The goal is the biaxial strain in the (0001) plane at which NaNbN2 (R-3m) has a mean nearest-neighbour distance of 2.2139 Å, to within 0.0020 Å. Runs use r2SCAN in VASP. Runs are restricted to 0, +1, +2 and +3 %, and no other settings can be requested.

We start at 0 % and obtain 2.2041 Å. Stretching a crystal usually moves its atoms apart. With the value so far too low, the search continues at +1 %, which yields 2.2148 Å. This meets the target of 2.2139 Å within tolerance, and the search ends after two runs in total.